We want the pressure at which Ga2In6Te7S (Amm2) has a lattice parameter b of 11.59 Å, to within 0.03 Å. To find it we run PBE in Quantum ESPRESSO at several settings. Runs are possible only at 0, 1, 2 and 3 GPa.

The first run, at 2 GPa, gives 11.64 Å. Our last value was too high, and since pressure usually shortens the lattice parameters, we know where to look next. The run at 3 GPa gives 11.49 Å. Between the neighbouring settings 2 GPa and 3 GPa the result passes through 11.59 Å, but neither run lands within the tolerance. The nearest is 2 GPa with 11.64 Å. A straight line between the two results puts the crossing at about 2.3 GPa. No setting is found.